## Searching crystals of space group Cm for a target effective electron mass

Which of 8 crystals of space group Cm has an effective electron mass of 0.207 mₑ, within 0.010 mₑ? The effective electron mass is calculated with SCAN in GPAW, one candidate at a time. The geometries are those obtained by relaxing each crystal with r2SCAN. Table: minimum direct gap for each candidate, taken from earlier calculations.

```
candidate   minimum direct gap (eV)
AlGaInN3                      1.663
In5AsP4                       0.671
CaMg2CdO4                     2.360
Cd4TeSe3                      0.679
CaMg2CdS4                     3.045
CaMg2CdTe4                    2.158
CaMg2CdSe4                    2.447
In2SiGeO7                     3.094
```

Guide for the search: in earlier results for crystals of space group Cm, a larger minimum direct gap mostly came with a larger effective electron mass.

The calculation for In5AsP4, the first candidate, gives 0.050 mₑ. The result is too low. With a larger minimum direct gap of 2.158 eV, CaMg2CdTe4 is next and gives 0.206 mₑ. This is the crystal sought. It was found after two runs.